Locating a target mean nearest-neighbour distance for CuScO2 (R-3m) by scanning the share of Sc replaced by In

The target is a mean nearest-neighbour distance of 1.898 Å (within 0.001 Å) for CuScO2 (R-3m). Calculations with PBEsol in GPAW locate the required share of Sc replaced by In. The accessible settings are limited to 0, 33.3, 66.7 and 100 %.

Starting from 33.3 %, the result is 1.907 Å. The value exceeds the target. Since a single run gives no direction, we try 66.7 % next, obtaining 1.915 Å. The last step went the wrong way, so 0 %, on the other side, is next. It gives 1.898 Å. Agreement with the target of 1.898 Å is within the tolerance, which concludes the search after three runs.